Question: which share of In replaced by Al gives GaIn2Te3 (C2/m) a mean nearest-neighbour distance of 2.88 Å, within 0.01 Å? It is answered by runs with r2SCAN in VASP 6.6.1. Only the following settings are available: 0, 25, 50, 75 and 100 %.

Run one is made at 0 % and gives 3.03 Å. Result of the first run: too high, at an extreme setting. That leaves the settings on one side only. Next: 25 %, which gives 2.95 Å.

A straight line through the last two runs reaches the target at about 47 %. The nearest available setting is 50 %, which gives 2.90 Å. The last step went the right way but not far enough, so the next run is at 75 %, further on. It gives 2.88 Å. The search therefore ends here, after four runs, with a result close enough to 2.88 Å.